Finding the biaxial strain in the (001) plane at which La2Co3Cu3 (Pmmm) reaches a target mean nearest-neighbour distance

We determine at what biaxial strain in the (001) plane the mean nearest-neighbour distance of La2Co3Cu3 (Pmmm) comes to 2.6738 Å within a tolerance of 0.0030 Å. The calculations are carried out with LDA in VASP 6.6.1. Only the settings -2.4, -1.2, 0, +1.2 and +2.4 % are admissible in the runs, which means that the search proceeds over these values alone.

The first run, at 0 %, gives 2.6484 Å. As the current result is too low and stretching a crystal usually moves its atoms apart, the search continues on the side this indicates, with +1.2 %. That run gives 2.6673 Å.

The change moved the value toward the target without reaching it. The next run is therefore made further on, at +2.4 %, and yields 2.6754 Å. The target of 2.6738 Å is thus met within the tolerance, which concludes the search. From interpolation between the runs, a value of exactly 2.6738 Å corresponds to a setting of about +2.16 %.